We sought the biaxial strain in the (0001) plane at which the minimum direct gap of AlInO3 (P6_3/mmc) reaches 4.491 eV, within 0.010 eV, using G0W0@PBE calculations in VASP. Before these calculations, the structures were relaxed with PBEsol, which is a different method. Only the settings -0.5, 0, +0.5 and +1 % can be computed.

The starting point was 0 %, which gave 4.433 eV. The result fell short of the target. A second run at −0.5 % was needed to see which way to move, and it gave 4.496 eV. This meets the tolerance. In total, the search required two runs. An interpolation between the runs places the exact value of 4.491 eV at about −0.460 %.